Using Quantum ESPRESSO with PBE, the band gap is calculated for candidates from 13 crystals that contain gallium, one at a time, until one reaches 1.303 eV within 0.090 eV. Note on method: the structures were relaxed with PBEsol ahead of, and independently of, the calculations reported here. The search is guided by the mean atomic mass, which is already known for all candidates:

| candidate | mean atomic mass (u) |
|---|---|
| Ga2Tl2TeSeS2 (Pma2) | 102.36 |
| Ga2SbAs (P3m1) | 84.03 |
| GaAl3N4 (P3m1) | 25.84 |
| Ga3InB2Sb6 (P3m1) | 89.68 |
| AlGa2InO6 (P-3m1) | 37.72 |
| AlGaCu2Te4 (I-4) | 91.77 |
| GaCuSe2 (P-4m2) | 72.80 |
| AlGaSbAs (R3m) | 73.35 |
| GaInTl2F6 (Fm-3m) | 70.73 |
| YScGaInN4 (P2/m) | 46.80 |
| GaBAs2 (P-4m2) | 57.59 |
| GaN (NiAs type) | 41.87 |
| GaAlAs2 (Pmc2_1) | 61.64 |

For crystals that contain gallium, previous results indicate that the band gap is mostly smaller where the mean atomic mass is higher, and the search makes use of this.

AlGa2InO6 is taken first, and its band gap is 2.270 eV.

The result lies above the target. The next choice, GaBAs2, has a higher mean atomic mass of 57.59 u and gives 0.402 eV.

A straight line through the two most recent results gives an estimated mean atomic mass of 48.01 u for the target. YScGaInN4, whose mean atomic mass of 46.80 u is the nearest available, gives 0.235 eV.

YScGaInN4 does not follow the expected trend: its result is further from the target. The mean atomic mass alone is therefore not a reliable guide, and the search carries on. Since the result is below the target, GaN is chosen next for its lower mean atomic mass of 41.87 u. Its result is 1.290 eV.

This meets the target of 1.303 eV to within tolerance, and the search among the crystals ends.